The question is at which biaxial strain in the (0001) plane the strain normal to the plane of TiTaNb2N4 (P3m1) reaches 0.7 %, within 0.1 %. I answered it with r2SCAN calculations in the unnamed code. You can't pick an arbitrary value here. Runs are possible only at -3, -1.5, +1.5 and +3 %.

A first calculation at −3 % comes out at 1.4 %. At this point the result is too high. The physics helps here: a crystal that is stretched in a plane usually gets thinner across it. So −1.5 % is the sensible next step, and it returns 0.7 %. That meets the target within the tolerance, and the search ends here.